**Setting the volume per atom of ZrC (P6_3mc) by biaxial strain in the (0001) plane**

At which biaxial strain in the (0001) plane does the volume per atom of ZrC (P6_3mc) reach 16.14 Å³, within 0.02 Å³? PET-MAD-S 1.6 calculations in UPET answer this. Calculations are available only at -3, -2, -1 and 0 %.

The first run, at 0 %, gives 16.37 Å³. So far the result is too high. Because stretching a crystal usually gives it more volume, the search moves to -2 %. The result there is 16.15 Å³. At -2 %, the value of 16.15 Å³ meets the target of 16.14 Å³. The search took two runs.